Here we search among 13 crystals of space group R3m for a crystal with a minimum direct gap of 2.98 eV, give or take 0.10 eV. Each candidate is calculated separately with PW91 in VASP.

The table below lists the volume per atom of all candidates, taken from calculations done earlier.

| candidate | volume per atom (Å³) |
|---|---|
| Al2SbP | 25.26 |
| GeSe | 23.66 |
| ZnCdSeS | 24.77 |
| ZrTiPb2O6 | 13.83 |
| GaAlSb2 | 30.11 |
| SiGe3 | 23.08 |
| Cd2SnPb2S5 | 24.00 |
| Si6GeSn | 22.56 |
| MgCdSeS | 26.36 |
| Cd2SnPb2Se5 | 26.90 |
| GeTe | 28.22 |
| Al2O3 | 9.29 |
| Al3In2Sb5 | 32.57 |

Earlier work on crystals of space group R3m shows a trend that helps here, since a larger volume per atom tends to come with a smaller minimum direct gap. Following this trend, we can pick the next candidate more sensibly. For Cd2SnPb2S5, the first candidate, the result is 0.70 eV. To bring the value up toward the target, we pick a crystal with a smaller volume per atom, namely Al2O3 with 9.29 Å³. It yields 4.06 eV. From a linear estimate based on the last two results, the target lies at a volume per atom of about 14.02 Å³. Among those left, ZrTiPb2O6 is nearest (13.83 Å³) and gives 2.78 eV. At this point the search has come to an end without a match. Judging from the results so far and the rule that guided the search, the crystal we are looking for should have a volume per atom between 9.29 Å³ and 13.83 Å³. However, none of the candidates we have not yet tried falls in that range, so there is nothing left to test. The closest result we obtained was that of ZrTiPb2O6, at 2.78 eV, after three runs in total.